Looking through crystals that contain vanadium for a target volume per atom

Finding which of the 12 crystals that contain vanadium has a volume per atom of 25.1 Å³, within 0.3 Å³, meant calculating the candidates one after the other, which I did with PBEsol in VASP. Below is a table of the candidates with their mean atomic mass, known in advance.

| candidate | structure | mean atomic mass (u) |
|---|---|---|
| VMnBi2Br2 | Pm | 114 |
| VZnAs | C2 | 64 |
| NbV2N3 | P-6 | 39 |
| ZrV2IrSi4 | Pm | 62 |
| VW2Si3 | Cm | 84 |
| V4GaS8 | F-43m | 41 |
| Ta2VP3 | P-6 | 84 |
| VCo2N3 | P-3m1 | 35 |
| TiVSi2 | Pmm2 | 39 |
| VInGeC | R3m | 63 |
| Sr2VInO6 | P4/mmm | 44 |
| Nb2VN3 | I4/mmm | 46 |

The choice was guided by earlier results for crystals that contain vanadium, where those with a higher mean atomic mass mostly also have a larger volume per atom.

To begin with I took V4GaS8, which gave 16.7 Å³. This was too low, which called for a higher mean atomic mass. I chose VW2Si3 at 84 u, and the result was 13.9 Å³. VW2Si3 did not behave as the rule of thumb suggested and moved the result away from the target. Evidently the mean atomic mass is not the whole story, and I kept going. Being too low, the result pointed to a crystal with a higher mean atomic mass. That was VMnBi2Br2, at 114 u, with a result of 25.2 Å³. This is therefore the crystal the search was meant to find, reached after three runs.